We search for the biaxial strain in the (0001) plane at which the mean nearest-neighbour distance of CdSiN2 (R3m) reaches 1.8311 Å within 0.0005 Å, computing each run with PBEsol in VASP 6.6.1. We restrict the calculations to the settings -1, -0.5, 0, +0.5 and +1 %, since the setup admits no others.

We begin with a run at +0.5 %. It gives 1.8352 Å. The current value is too high. Since stretching a crystal usually moves its atoms apart, the search moves to -0.5 %, which gives 1.8300 Å. Since the results at -0.5 % and +0.5 % bracket the target, we choose 0 %, which lies in between, and obtain 1.8326 Å. Neither -0.5 % nor 0 % gives a result within the tolerance, although the target of 1.8311 Å lies between them and no setting exists in between. The closer of the two is -0.5 % with 1.8300 Å. Drawing a straight line between both results, we estimate -0.29 %.